We calculate the defect formation energy of 12 manganese vacancies in crystals that contain oxygen one by one with PBEsol in the unnamed code until one lands within 0.3 eV of 7.8 eV. We already know the maximum shift of a host atom of each candidate from earlier calculations, listed here.

```
candidate  crystal structure                                      defect  max. shift of a host atom (Å)
VMnO4                   Cmmm                Mn vacancy, cell of 23 atoms                           0.26
MnInO3              P6_3/mmc                Mn vacancy, cell of 29 atoms                           0.41
V2Mn2O7                 C2/m                Mn vacancy, cell of 32 atoms                           0.64
Li2MnO3                 C2/m                Mn vacancy, cell of 35 atoms                           0.19
Y2Mn2O7                Fd-3m                Mn vacancy, cell of 43 atoms                           0.23
MnSeO4                  Cmcm                Mn vacancy, cell of 35 atoms                           0.33
Mn2O3                   Ia-3  Mn vacancy (site 1 of 2), cell of 39 atoms                           0.37
BaMnO3      cubic perovskite                Mn vacancy, cell of 39 atoms                           0.22
MnNiHO3               Cmc2_1                Mn vacancy, cell of 23 atoms                           0.26
MnCr2O4               spinel  Mn vacancy (site 2 of 2), cell of 27 atoms                           0.10
Mn2ZnO6                P-31m                Mn vacancy, cell of 26 atoms                           0.29
MnCrO4                  Cmmm                Mn vacancy, cell of 23 atoms                           0.27
```

Within manganese vacancies in crystals that contain oxygen, a larger maximum shift of a host atom mostly means a lower defect formation energy, as earlier results show. This trend steers the selection.

First, the Mn vacancy in MnSeO4 yields 2.0 eV. Too low. The next choice is the Mn vacancy in Li2MnO3, with a smaller maximum shift of a host atom of 0.19 Å, and it returns 8.0 eV. That result matches the target within the tolerance, and this crystal is the one the search looks for.